Calculations with r2SCAN in VASP are used to find the biaxial strain in the (001) plane that brings the minimum direct gap of SiGe2SnO8 (P-1) to 2.498 eV, within 0.010 eV. Calculations can be done at -0.5, 0, +0.5 and +1 % and at no other setting.

The first value, obtained at 0 %, is 2.636 eV.

Too high as it stands, the result leaves the direction open, so a second run is made at +1 %, giving 2.493 eV.

This agrees with 2.498 eV to within the tolerance, and the search is complete.